We searched 11 crystals that contain molybdenum for one with an elastic constant C12 of 36.7 GPa, within 1.0 GPa, calculating the elastic constant C12 of each candidate in turn with r2SCAN+rVV10 in the unnamed plane-wave code. We started from the formation energy of the candidates, which earlier calculations had already provided, as given below.

| candidate | formation energy (eV/atom) |
|---|---|
| WMoSe2S2 (P-6m2) | -0.86 |
| WMo3S8 (P-6m2) | -1.05 |
| AlRu2Mo (Heusler) | -0.34 |
| CrMoS4 (P-6m2) | -0.90 |
| WMoTe4 (P-6m2) | -0.19 |
| W3MoS8 (P-6m2) | -1.01 |
| MoSe2 (P6_3/mmc) | -0.76 |
| W3MoSe8 (P-6m2) | -0.65 |
| MoTeSe (P6_3mc) | -0.51 |
| ZrMoS4 (P-6m2) | -1.27 |
| WMoS4 (P-6m2) | -1.03 |

Earlier results for crystals that contain molybdenum showed that those with a higher formation energy mostly had a lower elastic constant C12, and this guided the choice of candidates.

We started with W3MoS8, which gave 59.8 GPa. Because the last result was too high, WMoSe2S2, with a higher formation energy of -0.86 eV/atom, was calculated next and gave 52.0 GPa. Drawing a straight line through the last two results gave a formation energy of about -0.57 eV/atom for the target. We chose MoTeSe, whose formation energy of -0.51 eV/atom was nearest among those left, and obtained 37.3 GPa. That result matched 36.7 GPa within the tolerance, so the search stopped after three runs.